Which of these 12 crystals that contain mercury reaches a band gap of 0.980 eV (within 0.070 eV)? We check one candidate after another with r2SCAN+D4 calculations in VASP. We relaxed the structures with PBE first and then ran the calculations on them.

For each candidate the mean atomic mass is already available:

<table>
<tr><th>candidate</th><th>structure</th><th>mean atomic mass (u)</th></tr>
<tr><td>HgTe</td><td>P3_121</td><td>164.1</td></tr>
<tr><td>CdHg5Se6</td><td>C2</td><td>132.4</td></tr>
<tr><td>CdHgC2O6</td><td>R-3</td><td>43.3</td></tr>
<tr><td>HgTe</td><td>P3_221</td><td>164.1</td></tr>
<tr><td>Zn4Hg4SeS7</td><td>P3m1</td><td>85.5</td></tr>
<tr><td>Rb5Hg3</td><td>P3m1</td><td>128.6</td></tr>
<tr><td>Zn4HgTeSe4</td><td>Imm2</td><td>90.6</td></tr>
<tr><td>BeCd2HgTe4</td><td>Pm</td><td>118.1</td></tr>
<tr><td>AlInHgSe2S2</td><td>C2</td><td>80.6</td></tr>
<tr><td>CuAgHgI4</td><td>P222</td><td>125.7</td></tr>
<tr><td>ZnHgC2O6</td><td>R-3</td><td>38.6</td></tr>
<tr><td>Hg7Se5S2</td><td>R3m</td><td>133.1</td></tr>
</table>

To choose among the candidates, we lean on earlier results for crystals that contain mercury. In those, a higher mean atomic mass mostly came with a smaller band gap.

The first candidate is ZnHgC2O6, and its band gap comes out as 2.084 eV.

The result is above the target, so we move to a higher mean atomic mass and try BeCd2HgTe4, at 118.1 u. It gives 0.974 eV.

With 0.974 eV, BeCd2HgTe4 is within range of 0.980 eV. The search needed two runs.